This search looked for the biaxial strain in the (001) plane at which ZrFe2Si2 (I4/mmm) had a mean nearest-neighbour distance of 2.3725 Å, within 0.0020 Å. All runs used PBE in VASP. Only the settings -2.4, -1.2, 0, +1.2 and +2.4 % were accessible to the calculations.

At 0 %, the first calculation gave 2.3815 Å. Because stretching a crystal usually moves its atoms apart, a value that was too high pointed towards -2.4 %. The run at -2.4 % gave 2.3641 Å.

Drawing a straight line through the last two results gave about -1.2 % for the target. The run at -1.2 %, the nearest possible setting, gave 2.3722 Å. With this result inside the tolerance, the search was complete after three runs.